At what strain along [1-100] under uniaxial stress does the minimum direct gap of AlP (wurtzite) come to 3.042 eV, within 0.020 eV? Calculations with HSE06@PBE in GPAW provide the answer. I took the structures from an earlier relaxation with PBE. Only a fixed set of settings could be run, namely 0, +1, +2 and +3 %.

The starting point was 0 %, where the value came out as 3.150 eV. Since the first result, taken at the outermost setting, was too high, only one direction was left to explore. The next run used +1 % and returned 3.043 eV. The result meets the target of 3.042 eV within the tolerance, which ended the search after two runs.